The aim is to find which of 8 crystals of space group Pmm2 has a Young's modulus of 65.14 GPa within 3.00 GPa. Calculations with PET-MAD-S 1.6 in UPET treat the candidates one after the other. The table below gives the volume per atom of every candidate from earlier calculations.

```
candidate   volume per atom (Å³)
Ba4AlSn3                   39.22
GaInSbP                    27.12
TiWGe2                     15.66
Al2In2Bi3P                 31.68
In4B4As3P5                 18.67
GaIn3BiP3                  26.72
GaIn5SbP5                  26.09
Cu2AgPt                    14.06
```

The choice of candidates follows a trend seen in earlier results for crystals of space group Pmm2. In these, a larger volume per atom usually comes with a lower Young's modulus.

The first candidate is TiWGe2, whose Young's modulus comes out at 163.55 GPa. The result lies above the target, which points to Ba4AlSn3 with its larger volume per atom of 39.22 Å³. It yields 41.41 GPa. A linear estimate from the last two results places the target near a volume per atom of 34.64 Å³. The nearest remaining candidate, Al2In2Bi3P with 31.68 Å³, yields 59.10 GPa. From a straight line through the two most recent results, the target corresponds to a volume per atom of about 29.11 Å³. The closest remaining crystal is GaInSbP (27.12 Å³), with a result of 75.84 GPa. After four runs, we close the search without a suitable crystal. To meet the target of 65.14 GPa, the crystal needs a volume per atom between 27.12 Å³ and 31.68 Å³ according to the data and the search rule. No remaining candidate falls in this interval, and Al2In2Bi3P comes closest at 59.10 GPa.